For HfCo2Si2 (I4/mmm), the strain along [001] under uniaxial stress giving a maximum zone-centre phonon frequency without LO shift of 503.6 cm⁻¹, within 1.0 cm⁻¹, was sought. The runs used PET-OMAD-S in UPET 0.3.1. Runs were available for 0, +0.8, +1.6 and +2.4 %, and only for these.

The first run, at 0 %, gave 527.3 cm⁻¹. With the first run at the end of the range and its value too high, only one direction was left to search. The run at +0.8 % followed and returned 516.0 cm⁻¹. Taking a straight line through the previous two runs, the target lay at about +1.68 %. +1.6 % was the nearest setting available and gave 509.0 cm⁻¹. The straight line through the last two points crossed the target at about +2.22 %. At +2.4 %, the nearest setting, the result was 503.7 cm⁻¹. With this the target of 503.6 cm⁻¹ was met within the tolerance, and the search stopped.